## Finding the biaxial strain in the (001) plane that gives TiO2 (P4_2/mnm) a target strain normal to the plane

Using PET-OMat-S in UPET, I searched for the biaxial strain in the (001) plane that gives TiO2 (P4_2/mnm) a strain normal to the plane of -0.423 %, within 0.100 %. I could only run the calculations at -1.5, -0.75, +0.75 and +1.5 %.

My first run is at -1.5 % and yields 1.026 %.

The last result was too high. Since a crystal that is stretched in a plane usually gets thinner across it, the target lies toward -0.75 %, and that run gave 0.490 %.

A linear estimate gives about +0.53 %. The nearest setting to that is +0.75 %, where the result is -0.478 %.

With this, the search is done. The result is within the tolerance, and it took three runs.